The band gap across crystals that contain sulfur and the search for a chosen value

The aim is to identify, among 9 crystals that contain sulfur, one with a band gap of 3.22 eV within 0.09 eV, and to this end the candidates are calculated one at a time with PBE0@PBE in GPAW. The geometries were not relaxed anew here, but taken from an earlier relaxation with PBE.

Already known for each candidate is the mean atomic mass, which the following table lists.

<table>
<tr><th>candidate</th><th>structure</th><th>mean atomic mass (u)</th></tr>
<tr><td>Al2CdS4</td><td>spinel</td><td>42</td></tr>
<tr><td>Y2ZrS2N2</td><td>P-6m2</td><td>52</td></tr>
<tr><td>Cd2TeS</td><td>P-4m2</td><td>96</td></tr>
<tr><td>SnPS3</td><td>P2_1/c</td><td>49</td></tr>
<tr><td>MgCdSeS</td><td>R3m</td><td>62</td></tr>
<tr><td>Pb6Te3Se2S</td><td>C2</td><td>151</td></tr>
<tr><td>Al2HgS4</td><td>spinel</td><td>55</td></tr>
<tr><td>Na2ZnS2</td><td>P2_1/c</td><td>35</td></tr>
<tr><td>CdS</td><td>NiAs type</td><td>72</td></tr>
</table>

Previous results for crystals that contain sulfur suggest an opposing trend: where the mean atomic mass is higher, the band gap is mostly smaller, and the search draws on this.

1. Starting with Pb6Te3Se2S, the calculation gives a band gap of 1.56 eV.
2. Since this is too low, a crystal with a lower mean atomic mass is taken next: Cd2TeS, with a mean atomic mass of 96 u, which gives 1.90 eV.
3. The result is too low, so a candidate with a lower mean atomic mass is needed, and Al2CdS4, at 42 u, gives 4.18 eV.
4. A straight line through the last two results puts the target at a mean atomic mass of about 65 u. Among the remaining candidates, MgCdSeS comes nearest, with 62 u, and it gives 3.19 eV.

This is accordingly the crystal that the search set out to find.